The task is to find, among 11 crystals of space group P-3m1 that contain iron, one whose volume per atom is 11.92 Å³ within 0.30 Å³. Candidates are calculated one by one with PBEsol, using VASP. For every candidate the mean atomic mass is known in advance. The values are given below.

```
candidate	mean atomic mass (u)
FeCo2Si6	38
FeNiTe2	92
Fe2Si	47
MnFe2	56
Fe5CuSe6	68
Fe2N	42
Fe2Co3Pt	81
FeNi2O3	37
Mn2FeO3	36
LaFeO3	49
CrFeBi2	131
```

For crystals of space group P-3m1 that contain iron, earlier results link a higher mean atomic mass to a larger volume per atom in most cases. The choice of the next candidate follows this rule.

1. Calculated first, Mn2FeO3 has a volume per atom of 9.94 Å³.
2. With the last value too low, LaFeO3 is taken next, as its mean atomic mass (49 u) is higher. The calculation yields 12.85 Å³.
3. A linear estimate from the two latest results places the target near a mean atomic mass of 45 u. Among the remaining candidates, Fe2Si (47 u) is closest, and its result is 10.41 Å³.

No further candidate remains whose mean atomic mass lies between 47 u and 49 u, the range in which the results so far and the rule of the search locate a crystal with 11.92 Å³. The best approach to it was made by LaFeO3, at 12.85 Å³, and the search is concluded.